The band gap of MoTeSe (P-3m1) should come to 0.628 eV, within 0.040 eV. Calculations in Quantum ESPRESSO 7.5 with PBE+D2 show at which number of layers this happens. Runs are possible only at 1, 2, 3 and 4 layers.

The first try uses 1 layer and yields 1.316 eV. The first run sits at an end of the available range, and its value is too high. This leaves settings on one side only. The next run uses 3 layers and gives 0.467 eV. With the target between the values at 1 layer and 3 layers, the next setting is 2 layers, between the two. It yields 0.633 eV. The run at 2 layers gives 0.633 eV, close enough to 0.628 eV. That ends the search after three runs.